Among 8 crystals that contain fluorine I want to find one with a maximum atomic spin moment of 4.84 μB, within 0.20 μB. The maximum atomic spin moment is computed with PBEsol in CP2K for one candidate after another.

The table below lists the volume per atom of every candidate, taken from earlier calculations.

| candidate | structure | volume per atom (Å³) |
|---|---|---|
| MnInF3 | R3m | 15.1 |
| Rb2MnF4 | I4/mmm | 17.8 |
| VCuBr2F | P2/m | 19.7 |
| Cu2SnF6 | P-31m | 13.4 |
| ZrVF6 | Fm-3m | 16.5 |
| TiClF3 | cubic perovskite | 12.4 |
| HfVF6 | Fm-3m | 16.3 |
| Cr2HF | P-4m2 | 10.3 |

Within crystals that contain fluorine, earlier results point to a trend: the volume per atom and the maximum atomic spin moment mostly increase together. I choose the next candidate with this in mind.

1. I start with TiClF3, whose maximum atomic spin moment comes out at 0.00 μB.
2. Too low, then. I move to Rb2MnF4, whose volume per atom is larger at 17.8 Å³, and get 4.85 μB.

That meets the target 4.84 μB within the tolerance, so the search ends with this crystal.